This run series determines the biaxial strain in the (100) plane at which the mean nearest-neighbour distance of MoB (Cmcm) reaches 2.1130 Å, within 0.0030 Å. Each run is an r2SCAN calculation in the unnamed plane-wave code. Runs are possible only at the following settings: 0, +1.2, +2.4 and +3.6 %.

Run one uses 0 %. It yields 2.0812 Å. The value so far is too low. Since stretching a crystal usually moves its atoms apart, the next setting is taken from the side this points to. That setting is +2.4 %. It gives 2.1071 Å.

More change in the same direction is needed. The next run uses +3.6 %. It yields 2.1205 Å. No available setting meets the tolerance. The neighbouring settings +2.4 % and +3.6 % give results on either side of 2.1130 Å. Of the two, +2.4 % comes closest, with 2.1071 Å. Linear interpolation places the target near +2.9 %.